## Shear strain between [100] and [001] as a route to a target mean nearest-neighbour distance in Si2Ge3Sn (I-4m2)

At which shear strain between [100] and [001] does the mean nearest-neighbour distance of Si2Ge3Sn (I-4m2) reach 2.4592 Å, within 0.0006 Å? Calculations with MACE-MPA-0 in MACE answer this. Runs could be performed at 0, +1.2, +2.4 and +3.6 % and at no other settings.

Starting at +2.4 %, the value obtained is 2.4545 Å. This is too low, and one run does not show which way to go, so a second run is made at +3.6 %. It gives 2.4503 Å. By a linear estimate from the last two runs, the target lies at about +1.1 %. At +1.2 %, the nearest setting available, the value is 2.4589 Å. Since this is within the tolerance of the target value, the search was complete after three runs.

Listed below, in order of execution, are all the runs discussed so far.

| strain (%) | mean nearest-neighbour distance (Å) |
|---|---|
| 2.4 | 2.4545 |
| 3.6 | 2.4503 |
| 1.2 | 2.4589 |